For InSb (zinc blende), the strain along [001] under uniaxial stress is varied until the volume per atom reaches 34.845 Å³, within 0.020 Å³. Each value comes from PBE+D3(BJ) in VASP. Only the settings -2, -1, 0, +1 and +2 % are available for runs.

At -1 %, the calculation gives 34.951 Å³. So far the result is too high. It is known that stretching a crystal usually gives it more volume, so -2 % is the next setting to try. It gives 34.853 Å³. With this result inside the tolerance, the search is complete.